For H2C4SN (P2_1/c), find the pressure that gives a band gap of 2.34 eV, within 0.02 eV. Method rVV10, program VASP 6.6.1. Choice of setting is restricted to 0, 1.5, 3, 4.5 and 6 GPa.

Beginning at 0 GPa: 2.76 eV. With the first run at an end of the range and its value too high, only one direction is left. Running 3 GPa gives 2.53 eV. A straight line through the last two runs reaches the target near 5.5 GPa. The nearest available setting is 6 GPa, which gives 2.35 eV. That meets the target of 2.34 eV within tolerance after three runs. Search complete.

The runs are collected in the table below, earliest first.

\begin{tabular}{lr}
\hline
pressure (GPa) & band gap (eV) \\
\hline
0 & 2.76 \\
3 & 2.53 \\
6 & 2.35 \\
\hline
\end{tabular}